Which of these 11 crystals that contain titanium has a formation energy of -2.6833 eV/atom, within 0.1000 eV/atom? To find out, we calculate the formation energy candidate by candidate, with PBEsol in VASP 6.6.1. For reference, we list the mean nearest-neighbour distance of each candidate. These values come from earlier calculations.

```
candidate  structure  mean nearest-neighbour distance (Å)
Sr2TiIrO6       I4/m                               2.0856
TiTaW2Mo4       R-3m                               2.7118
TiTaV2O8          Pm                               1.9167
TiAgS2         P-3m1                               2.5122
TiNbGe4         F222                               2.6207
Ti3In           Imm2                               2.8903
TiTaN2         P-6m2                               2.1697
HfTi2CN2        I4mm                               2.1027
LaTiAl2O6       Imm2                               1.9425
Ti2CdSiO6      P-3m1                               1.9557
TiAl3Cu         P3m1                               2.5668
```

For crystals that contain titanium, earlier results suggest a simple trend: the mean nearest-neighbour distance and the formation energy tend to rise together, so a larger mean nearest-neighbour distance mostly means a higher formation energy. We let this trend guide the search.

1. We start the search with Sr2TiIrO6 and obtain -2.5187 eV/atom.
2. That lies above the target, so we look for a smaller mean nearest-neighbour distance. The choice is Ti2CdSiO6, whose mean nearest-neighbour distance is 1.9557 Å, and the result is -2.2024 eV/atom.
3. For Ti2CdSiO6, the value went the wrong way, contrary to the rule of thumb. The mean nearest-neighbour distance evidently does not decide everything, and the search goes on. We are above the target, and a crystal with a smaller mean nearest-neighbour distance comes next: TiTaV2O8, at 1.9167 Å. Its result is -2.7490 eV/atom.

That matches the target of -2.6833 eV/atom, so this is the crystal we wanted, and the search is complete after three runs.